Finding the biaxial strain in the (001) plane at which Sr2HfTiO6 (Pmm2) reaches a target minimum direct gap

We want a minimum direct gap of 3.218 eV for Sr2HfTiO6 (Pmm2), within 0.040 eV. The setting to change is the biaxial strain in the (001) plane. All runs are PBEsol calculations in Quantum ESPRESSO. The available settings are -2.4, -1.2, 0, +1.2 and +2.4 %. Runs at any other setting are not possible.

At 0 %, the first run gives 2.765 eV. We are below the target. To find the direction, we also run at -1.2 %. This gives 2.995 eV.

A straight line through the last two runs reaches the target at about -2.4 %. The nearest available setting is -2.4 %. It gives 3.205 eV. This meets the target. The search is over after three runs.